## Searching over the biaxial strain in the (001) plane for a chosen density of MgTiO3 (C2/m)

Here the goal is a density of 3.830 g/cm³ for MgTiO3 (C2/m), within 0.009 g/cm³, and the setting to vary is biaxial strain in the (001) plane. All runs use PBEsol in the unnamed plane-wave code. The available runs are at 0, +1.5, +3 and +4.5 %, and computing at any other setting was not possible.

A first run at +1.5 % yields 3.767 g/cm³. Given that stretching a crystal usually lowers its density and that the result is too low, 0 % is next. That run returned 3.833 g/cm³. That matches 3.830 g/cm³ within tolerance, so the search is done. By interpolation between the runs, the setting for exactly 3.830 g/cm³ is near +0.07 %.